For Cs2CdSeSO6 (R3m), I searched for the pressure that gives a band gap of 3.13 eV within 0.02 eV, using LDA in ABINIT. Structures were not relaxed at this level but taken from an r2SCAN relaxation. The setting can only take the values 0, 1.5, 3 and 4.5 GPa.

The initial calculation at 4.5 GPa gives 3.37 eV. Result of the first run is too high, and it was taken at the outermost setting. The search therefore continues on the only side left, with 1.5 GPa, giving 3.14 eV. That is within the tolerance of the target, so the search stops here after two runs.